Which of these 9 crystals that contain indium has a formation energy of -0.29 eV/atom, within 0.05 eV/atom? We calculate the formation energy one candidate at a time, using r2SCAN in VASP 6.6.1.

Mean nearest-neighbour distance for each candidate, known from earlier calculations:

```
candidate           mean nearest-neighbour distance (Å)
ZnIn2TeSe3 (Cm)                                    2.54
Ga2InAs3 (Cm)                                      2.48
Sc3InO (Pm-3m)                                     2.41
Ga2In3As5 (C2)                                     2.51
AlIn3P2O10 (P1)                                    1.69
Li2InCu (F-43m)                                    2.72
AlIn4As4N (Cm)                                     2.41
In5CuO8 (F-43m)                                    2.13
In2CuAuTe2Se2 (C2)                                 2.55
```

Guide for the choice: among crystals that contain indium, a larger mean nearest-neighbour distance has mostly come with a higher formation energy in earlier results.

1. We start with In2CuAuTe2Se2. Result: -0.39 eV/atom.
2. Too low. We choose Li2InCu, with a larger mean nearest-neighbour distance of 2.72 Å. It gives -0.25 eV/atom.

This is the crystal that was looked for. The search ends after two runs.